### Choosing the pressure that gives H4SeCN2 (P2_12_12) a target minimum direct gap

We want the pressure that brings the minimum direct gap of H4SeCN2 (P2_12_12) to 2.60 eV, with a tolerance of 0.02 eV. To find it, we run calculations with rVV10 in the unnamed code at several settings. For this exercise, a calculation can be done at 0, 1, 2 and 3 GPa, but not in between or beyond these values.

The first run, at 1 GPa, gives 2.69 eV.
That is too high. From one run we cannot tell which way to go, so we try 3 GPa next. It gives 2.50 eV.
A linear estimate from the last two runs puts the target at roughly 1.9 GPa. The nearest setting we can use is 2 GPa, which gives 2.60 eV.
We are within the tolerance now, and the search stops.